**Tuning the mean nearest-neighbour distance of RuMo (WC type) by biaxial strain in the (0001) plane**

Here the biaxial strain in the (0001) plane is varied until the calculated mean nearest-neighbour distance of RuMo (WC type) lies within 0.001 Å of 2.743 Å. All runs use PBE in CP2K. No runs can be made between the listed settings, which are -3.6, -2.4, -1.2 and 0 %.

A first calculation at 0 % yields 2.745 Å.

The latest result is too high. The next setting is taken from the side indicated by the fact that stretching a crystal usually moves its atoms apart, so the search proceeds to -1.2 %, where the value is 2.743 Å.

The value is close enough to the target, and the workflow ends the search at this point.